Setting the biaxial strain in the (11-20) plane to match a wanted band gap for InGaZnO4 (R3m)

This search looks for the biaxial strain in the (11-20) plane that brings the band gap of InGaZnO4 (R3m) to 1.15 eV within 0.01 eV, using VASP with PBEsol. You can choose from -3, -1.5, 0, +1.5 and +3 %. Other settings cannot be run.

To begin, we calculate at -1.5 %. The result is 1.18 eV. This is too high. To find out which way the value moves, we make a second run at 0 % and get 1.15 eV. That is close enough to 1.15 eV, and the search ends after two runs.